### Finding a crystal with a given estimated Vickers hardness among crystals that contain aluminium

Goal: among 9 crystals that contain aluminium, find one whose estimated Vickers hardness is 3.39 GPa within 0.10 GPa. Method: PET-OMat-S calculations in UPET, one candidate after another.

The table below lists the formation energy for each candidate. These values come from earlier calculations.

| candidate | structure | formation energy (eV/atom) |
|---|---|---|
| Al3Ga2Sb4P | R3m | -0.19 |
| AlInSbAs | P3m1 | -0.21 |
| AlGaIn2Sb4 | Pm | -0.11 |
| AlGa2In2As4P | Cm | -0.32 |
| Al5InP6 | P3m1 | -0.54 |
| Al2In2SbAsP2 | Pmm2 | -0.29 |
| Al4SbAsP2 | R3m | -0.42 |
| Al6As5P | Pm | -0.50 |
| Al4AsP3 | Amm2 | -0.59 |

The choice is guided by earlier results for crystals that contain aluminium. In these, the crystals with a higher formation energy mostly have a lower estimated Vickers hardness.

Candidate 1 is AlGa2In2As4P, with a calculated estimated Vickers hardness of 4.99 GPa.

The result is above the target. The next choice is a crystal with a higher formation energy: AlGaIn2Sb4, at -0.11 eV/atom. It gives 3.33 GPa.

This result is within the tolerance, so this is the crystal being sought.